Among 10 crystals of three elements, the crystal with a Debye temperature of 319.82 K, within 7.00 K, was searched for by calculating candidates individually with MACE-MPA-0 in MACE 0.3.16. The table below gives the mean nearest-neighbour distance of every candidate as known from previous calculations.

```
candidate,mean nearest-neighbour distance (Å)
Ti3InO6 (R3),1.9987
LaRhSb (P-62m),2.9394
LiAlO2 (P4_12_12),1.8276
LiZn2O3 (C2/c),2.0820
Al2B3As5 (C2),2.1815
BAsO4 (I-4),1.5220
Ga7AsP6 (Imm2),2.3889
Sc2PBr3 (P4/mmm),2.6639
Pd3PtSi8 (C2/m),2.4056
TiCrH (Amm2),1.8350
```

In previous work on crystals of three elements, crystals with a larger mean nearest-neighbour distance were found for the most part to have a lower Debye temperature. This observation informed the order in which candidates were examined. LiZn2O3 was calculated first, with a Debye temperature of 489.45 K. Since the value was too high, Sc2PBr3 was calculated next, its mean nearest-neighbour distance of 2.6639 Å being larger. The result was 320.23 K. As the value lies within the tolerance, this is the crystal sought, found after two runs.